Using VASP 6.6.1 with PBE, I determine which of 14 films that contain oxygen has an electron affinity of 5.7 eV, to within 0.2 eV, by calculating one candidate after another. All structures used here had first been relaxed with PBEsol.

The table below lists the band gap of each candidate, taken from earlier calculations.

```
candidate         crystal structure    film  band gap (eV)
Al2O3(11-20)                   R-3c   7.2 Å           3.25
ScPO4(110)                 I4_1/amd   4.7 Å           4.19
BeO(110)                   P4_2/mnm   4.9 Å           5.11
LaGaO3(100)                    Pnma   8.3 Å           2.69
Mg2ZnCdO4(11-20)               P3m1   8.3 Å           1.64
SnO2(0001)                   P3_221   6.3 Å           1.47
Sr2ZrTiO6(100)                 I4/m  11.2 Å           2.99
Mg2As2O7(110)                  C2/m  15.3 Å           3.45
CdSnO3(0001)                    R-3   5.0 Å           2.02
Au2O3(010)                     Fdd2   9.6 Å           0.23
V2O5(010)                      Pmmn  17.5 Å           1.04
SrTiO3(100)                  I4/mcm   5.5 Å           3.17
Al2GaInO6(10-10)              P-3m1   5.5 Å           1.75
ZrO2(100)                    P2_1/c   5.1 Å           3.40
```

For films that contain oxygen, earlier results show the band gap and the electron affinity mostly moving in opposite directions: a larger band gap, a smaller electron affinity. I choose the candidates with this in mind. I start with Mg2As2O7(110). Its electron affinity comes out as 4.1 eV. With the result below the target, I go to a smaller band gap and calculate Al2GaInO6(10-10) (1.75 eV). It gives 4.5 eV. Too low. The next candidate has a smaller band gap: Au2O3(010) (0.23 eV). The result is 6.3 eV. Linear estimate from the last two results: the target at a band gap near 0.74 eV. The closest remaining candidate is V2O5(010), with 1.04 eV, and it yields 5.6 eV. That matches the target of 5.7 eV within the tolerance, and I stop after four runs.